The task is to find, among 8 crystals of three elements, a crystal with a mean nearest-neighbour distance of 1.838 Å within 0.030 Å. We calculate one candidate after another with SevenNet-l3i5+D3(BJ), using SevenNet. Each candidate comes with a known mean atomic mass, listed in the table below.

| candidate | mean atomic mass (u) |
|---|---|
| ZnCd3Se4 (I-42m) | 89.8 |
| LuScO3 (R-3c) | 53.6 |
| LiScO2 (R-3m) | 21.0 |
| SnSiO4 (Cmmm) | 35.1 |
| HfSeS (P-3m1) | 96.5 |
| Al2GaN3 (Immm) | 27.6 |
| GaInP2 (P-4m2) | 61.6 |
| Cs3CeF6 (Fm-3m) | 65.3 |

Earlier results for crystals of three elements show that those with a higher mean atomic mass mostly have a larger mean nearest-neighbour distance. I use this to guide the choice. We start with Cs3CeF6, whose mean nearest-neighbour distance comes out at 2.601 Å. To bring the result down, we look for a crystal with a lower mean atomic mass. LiScO2, at 21.0 u, gives 1.856 Å. This matches 1.838 Å within the tolerance, so the search ends here after two runs.